This protocol describes a search for the biaxial strain in the (0001) plane at which the band gap of MoSeS (P-6m2) equals 0.533 eV within 0.030 eV. All runs use GLLB-SC in GPAW. Structural relaxation was done beforehand, with PBE+D3(BJ). The runs can only be carried out at the following settings: -0.8, 0, +0.8 and +1.6 %.

We begin with 0 %, which yields 0.954 eV.

This is too high, and one point alone does not tell us which way to move. The second run, at +0.8 %, gives 0.746 eV.

The last two runs, joined by a straight line, point to roughly +1.62 %. At +1.6 %, the nearest setting available, the result is 0.554 eV.

Since this value is within the tolerance, we stop here, after three runs.